At which biaxial strain in the (100) plane does AlInP2 (P-4m2) reach a volume per atom of 23.48 Å³, within 0.04 Å³? This is answered with PBEsol calculations in VASP. Only the settings 0, +0.8, +1.6 and +2.4 % are available for calculation.

The first run, at 0 %, gives 22.75 Å³.

The last result was too low. The relevant physical fact is that stretching a crystal usually gives it more volume. Accordingly, +0.8 % was chosen next. This run gave 22.99 Å³.

A straight line through the last two runs reaches the target at about +2.43 %. The nearest available setting is +2.4 %, which gives 23.50 Å³.

This is within the tolerance. The search is complete.

Every run described above appears in the table below, listed in the order it was made.

```
strain (%)  volume per atom (Å³)
0                          22.75
0.8                        22.99
2.4                        23.50
```